This search looks for a crystal with a minimum direct gap of 4.781 eV, within 0.100 eV, among 13 crystals of four elements. Each candidate is calculated separately with PW91 as implemented in VASP 6.6.1.

The table below lists the formation energy of each candidate, taken from earlier calculations.

```
candidate   structure  formation energy (eV/atom)
MgSnB2O6          R-3                       −2.40
Li2TaNbO6          R3                       −2.69
Li3GaPbTe4      P-43m                       −0.53
Mg2ScNbO6      P4/mmm                       −2.46
ZrTiPb2O6        Pmm2                       −2.49
TiCd2SiO6       Fm-3m                       −2.07
Sc2GaInO6          R3                       −2.65
SrAl2B2O7         R32                       −2.96
ZrHfSiO6         P3m1                       −2.86
HfTiPb2O6        Pmm2                       −2.53
YAlGa2N4           Pm                       −0.89
SrAl2B2Se7        R32                       −0.64
CaSnB2O6          R-3                       −2.52
```

Earlier results show that for crystals of four elements the minimum direct gap is mostly smaller when the formation energy is higher. The choice of candidates follows this trend.

The first candidate is TiCd2SiO6, with a calculated minimum direct gap of 0.510 eV. This is below the target, so a crystal with a lower formation energy is taken next: SrAl2B2O7, with a formation energy of −2.96 eV/atom. It gives 4.734 eV. With this result the target of 4.781 eV is met within the tolerance, and the search among the crystals ends here.